The question is at which share of Ti replaced by Sc the lattice parameter a of TiN (rock salt) reaches 4.2146 Å, within 0.0010 Å, and PBEsol calculations in VASP are used to find it. We can run the calculation at 0, 3.7, 6.25 and 12.5 % and at no other setting.

At 0 %, the first result is 4.2062 Å.

The first run used the setting at the very end of the range, and its result was too low, so the search continued with the settings on the only side left, beginning with 6.25 %. It gave 4.2206 Å.

A straight line through the last two runs reaches the target at about 3.6 %. The nearest available setting is 3.7 %, which gives 4.2150 Å.

The result is within the tolerance, which ends the search after three runs.